# Adjusting the band gap of As2Te3 (single layer) by strain along a shortest lattice vector under uniaxial stress

At which strain along a shortest lattice vector under uniaxial stress does As2Te3 (single layer) have a band gap of 0.626 eV, within 0.007 eV? Calculations with PBEsol in the unnamed code provide the answer. We cannot choose the setting freely, because runs are possible only at -1.5, -0.75, 0, +0.75 and +1.5 %.

A first calculation at 0 % yields 0.613 eV. Too low, then. To learn which way to go, a second run is made at -1.5 %, and it gives 0.680 eV. Since the results at -1.5 % and 0 % bracket the target, we choose -0.75 %, which lies between them, and obtain 0.649 eV. At this point the target of 0.626 eV is bracketed by the neighbouring settings -0.75 % and 0 %, yet both results still miss the tolerance. The closest result belongs to 0 %, namely 0.613 eV. If we join the two results by a straight line, it crosses the target at about -0.27 %.